## Looking through crystals of space group P3m1 that contain sulfur for a target minimum direct gap

Among 12 crystals of space group P3m1 that contain sulfur, one with a minimum direct gap of 1.494 eV, within 0.050 eV, is wanted. The calculations are done with rev-vdW-DF2 in Quantum ESPRESSO 7.5, candidate by candidate.

For each candidate we already have the formation energy from previous calculations:

```
candidate	formation energy (eV/atom)
W2TeS3	-0.686
BePbS2	-0.657
ZrSnSe2S2	-0.976
ZrSnS4	-1.105
Al4TeSe2S	-0.678
Ge2Sb2Se2S3	-0.310
TiSn2Se3S3	-0.675
Zr4Se5S3	-1.500
Hf5Se7S3	-1.462
Pt2SnSe3S3	-0.385
InGe2SbS5	-0.439
Hf2PtSn2S10	-0.986
```

In earlier results for crystals of space group P3m1 that contain sulfur, the formation energy and the minimum direct gap mostly move in opposite directions, so a higher formation energy points to a smaller minimum direct gap. This guides the choice.

The search starts with Hf2PtSn2S10, which gives 1.337 eV.

The value falls short of the target, so we go to a lower formation energy. For ZrSnS4 (formation energy −1.105 eV/atom), the result is 1.462 eV.

This crystal is the one we were looking for, so the search ends after two runs.